Using VASP 6.6.1 at the PBE level, I search 10 films with (10-10) faces that contain phosphorus for an ionisation energy of 5.45 eV, with a tolerance of 0.04 eV, calculating one candidate at a time.

I start from the band gap values of the candidates, known from earlier calculations and collected in the following table.

| candidate | crystal structure | film | band gap (eV) |
|---|---|---|---|
| GaP(10-10) | wurtzite | 13.4 Å | 1.372 |
| Mg4PBr5(10-10) | P-62m | 20.4 Å | 2.041 |
| AlP(10-10) | wurtzite | 13.5 Å | 1.758 |
| In2AsP(10-10) | – | 8 Å, P at the surface | 0.982 |
| Al6As5P(10-10) | P31m | 12.0 Å | 1.587 |
| B6As2PN3(10-10) | P31m | 13.4 Å | 0.276 |
| In6Sb3AsP2(10-10) | P31m | 13.4 Å | 0.444 |
| Ga5InAs3P3(10-10) | P31m | 12.0 Å | 1.262 |
| Ga6Sb3AsP2(10-10) | P31m | 12.5 Å | 0.576 |
| Al2GaB3P3N3(10-10) | P31m | 4.8 Å | 1.477 |

Since earlier results for films with (10-10) faces that contain phosphorus mostly pair a larger band gap with a higher ionisation energy, I use the band gap to pick which candidate to try. I begin with Ga5InAs3P3(10-10) and find an ionisation energy of 5.15 eV. The result falls short of the target. I therefore choose Al6As5P(10-10), whose band gap is larger at 1.587 eV, and obtain 5.44 eV. I therefore take this crystal as the one I was looking for, since its result meets the target within the tolerance. In total I made two runs.